A crystal with a set density of states near the Fermi level, chosen from crystals that contain titanium

The task is to find, among 9 crystals that contain titanium, a crystal whose density of states near the Fermi level lies within 0.1 states/eV per atom of 1.7 states/eV per atom. Candidates are calculated one after the other with rSCAN in Quantum ESPRESSO. All structures used here had first been relaxed with PBE. The following table lists the candidates and their mean atomic masses, which are already known.

| candidate | structure | mean atomic mass (u) |
|---|---|---|
| Ti2NbVSi4 | Pmmm | 44.0 |
| TiRh3 | Cu3Au type | 89.1 |
| TiNi3Ru3W | Pmm2 | 88.9 |
| TiTa | Cmmm | 114.4 |
| TiAgRu2 | Heusler | 89.5 |
| TiSi | Cmmm | 38.0 |
| TiZn3 | Cu3Au type | 61.0 |
| TiC | rock salt | 29.9 |
| TiCo | CsCl type | 53.4 |

In earlier results for crystals that contain titanium, a higher density of states near the Fermi level is mostly found together with a higher mean atomic mass. This helps in picking the next candidate.

1. For the first candidate, TiSi, the calculated density of states near the Fermi level is 0.5 states/eV per atom.
2. The result lies below the target. The next candidate therefore has a higher mean atomic mass: TiTa, at 114.4 u, which gives 1.7 states/eV per atom.

With a value of 1.7 states/eV per atom, TiTa meets the target of 1.7 states/eV per atom, after two runs in total.